We search 10 films with (001) faces for a crystal with an electron affinity of 2.082 eV, accepting deviations up to 0.100 eV. Each candidate is calculated separately with PBEsol in the unnamed code. The starting point is the band gap of the candidates, taken from earlier calculations and given in the following table.

```
candidate       crystal structure             film  band gap (eV)
PbTe(001)               rock salt            9.7 Å          0.778
KNa2SbS4(001)               I-42m            7.8 Å          2.355
TaGaO4(001)                  P2/c            5.0 Å          2.863
Si(001)                   diamond  6.8 Å, H-capped          1.554
Te11Se(001)                    C2            5.9 Å          0.417
YGaO3(001)                   C2/m           12.0 Å          1.849
TaInSe2S2(001)             P2_1/c            6.3 Å          0.830
Li2SO4(001)                P2_1/c            7.9 Å          5.825
NbNiO4(001)                  P2/c            5.0 Å          0.492
CdO(001)                 P4_2/mnm            5.4 Å          0.469
```

Since earlier results for films with (001) faces show a smaller electron affinity mostly accompanying a larger band gap, this relation serves as a guide in the search.

1. As the first candidate we take NbNiO4(001). Its electron affinity comes out at 6.153 eV.
2. Because the last result is too high, we move to Li2SO4(001), whose band gap of 5.825 eV is larger. The calculation yields 1.181 eV.
3. The result is below the target, so we continue with TaGaO4(001), a candidate with a smaller band gap (2.863 eV), and obtain 4.173 eV.

The search ends here without a match. Judging from the results so far and the rule that guided the selection, the sought crystal should have a band gap between 2.863 eV and 5.825 eV, yet none of the untried candidates falls within that interval. The closest result was that of Li2SO4(001), with 1.181 eV.